Volume per atom of LiIn2CuTe4 (I-4) as a function of biaxial strain in the (001) plane

At which biaxial strain in the (001) plane does the volume per atom of LiIn2CuTe4 (I-4) reach 31.763 Å³, within 0.040 Å³? PET-MAD-S 1.6 calculations in UPET answer this. The answer is limited to the computed settings, which are 0, +1, +2 and +3 %.

The first run, at 0 %, gives 31.506 Å³. The last result is too low. As stretching a crystal usually gives it more volume, the next candidate is +1 %, whose run gives 31.751 Å³. The setting +1 % meets the target, giving 31.751 Å³.